At what pressure does ZrC (rock salt) reach a change in volume per atom of -3.763 %, to within 0.200 %? To find out, we run LDA calculations in Quantum ESPRESSO 7.5 at several settings. The set of settings that can be run is fixed to 5, 10, 15 and 20 GPa.

Our first setting is 5 GPa, which gives -1.930 %. With the first run at the end of the range already too high, every remaining candidate lies on one side. The workflow picks 15 GPa and obtains -5.305 %. From the last two runs, a linear estimate lands at about 10.4 GPa. The closest setting we have is 10 GPa. There the value is -3.689 %. This meets the target within the tolerance. The search took three runs in total.

The runs described above are collected below in the order they were made.

\begin{tabular}{lr}
\hline
pressure (GPa) & change in volume (\%) \\
\hline
5 & -1.930 \\
15 & -5.305 \\
10 & -3.689 \\
\hline
\end{tabular}